To find a crystal among 13 crystals of space group P6/mmm with a bulk modulus of 97.0 GPa to within 7.0 GPa, sequential PET-OMat-S calculations were carried out in UPET.

The following table lists the candidates together with their mean nearest-neighbour distance, taken from earlier calculations.

| candidate | mean nearest-neighbour distance (Å) |
|---|---|
| TiFe6Si6 | 2.40 |
| NaLaCu10 | 2.56 |
| LaLuIr6B4 | 2.37 |
| MoB2 | 1.97 |
| CoSn | 2.62 |
| Ce2Pt3Ru3B4 | 2.29 |
| LuW6Sn6 | 2.88 |
| Hf4Tl3 | 2.91 |
| MgCo6Si6 | 2.36 |
| CaZrCo10 | 2.48 |
| YSi2 | 2.61 |
| ThNi5 | 2.51 |
| NaAu2 | 2.82 |

Earlier results for crystals of space group P6/mmm showed that those with a larger mean nearest-neighbour distance mostly had a lower bulk modulus. This trend guided the choice of candidates. The search started with YSi2 and obtained 77.9 GPa. To raise the result, we selected ThNi5, whose mean nearest-neighbour distance of 2.51 Å was smaller, and obtained 159.3 GPa. From a straight line through the two latest results, the target was expected near a mean nearest-neighbour distance of 2.59 Å. We therefore calculated NaLaCu10, with 2.56 Å, and obtained 91.9 GPa. This value fell within the tolerance, so the crystal was accepted and the search was concluded.